This section looks for a mean nearest-neighbour distance of 2.37 Å, within 0.03 Å, among 12 crystals of three elements. We compute the mean nearest-neighbour distance of each candidate separately, with r2SCAN in VASP. The known mean atomic mass of the candidates is as follows.

| candidate | structure | mean atomic mass (u) |
|---|---|---|
| Hg4Te3Se | Cm | 158.02 |
| Li2HgI4 | I-4 | 103.15 |
| CoNiS3 | R-3 | 42.76 |
| TiTa5C6 | P-3m1 | 85.39 |
| MgZnO2 | Imma | 30.42 |
| Li2AlRh | F-43m | 35.94 |
| MnHO2 | Cmcm | 21.99 |
| NbAlCu2 | P4/mmm | 61.75 |
| Cd2TeSe | P4/nmm | 107.85 |
| Ni8SiGe3 | P-6m2 | 59.63 |
| CsCuO | I4/mmm | 70.82 |
| Co2MoB4 | Immm | 36.72 |

Earlier work on crystals of three elements shows a trend. A higher mean atomic mass mostly comes with a larger mean nearest-neighbour distance. The next candidate is chosen with this in mind.

CoNiS3 is calculated first. It gives 2.24 Å.

Since the result is too low, Ni8SiGe3 comes next. Its mean atomic mass of 59.63 u is higher. The calculation gives 2.35 Å.

This meets the target of 2.37 Å, so the search ends here.